# Which of the crystals of space group I-4 that contain oxygen meets a target band gap

To find a band gap of 4.58 eV, within 0.10 eV, among 8 crystals of space group I-4 that contain oxygen, we evaluate the candidates one at a time with PBEsol+U in VASP. We take the geometries from an earlier relaxation with PBEsol. The known mean atomic mass of the candidates is collected in the following table.

\begin{tabular}{lr}
\hline
candidate & mean atomic mass (u) \\
\hline
CuAuRe2O8 & 63.41 \\
ZnCdNi4O8 & 38.61 \\
ZrHfTiGeO8 & 43.18 \\
Al2AsPO8 & 23.99 \\
SrCaTiPbO6 & 47.88 \\
V2AsPO8 & 27.98 \\
B2AsPO8 & 21.29 \\
NaAuRe2O8 & 60.03 \\
\hline
\end{tabular}

The search draws on a trend among crystals of space group I-4 that contain oxygen: in earlier results, those with a higher mean atomic mass mostly show a smaller band gap. The first candidate is V2AsPO8, and its band gap is 2.46 eV. Too low, so we pick a crystal with a lower mean atomic mass. The choice is B2AsPO8, at 21.29 u, which gives 4.81 eV. A linear estimate calls for a mean atomic mass of about 21.94 u. The nearest candidate still untried is Al2AsPO8, at 23.99 u, and its result is 4.62 eV. The search ends with Al2AsPO8, whose value of 4.62 eV meets the target after three runs.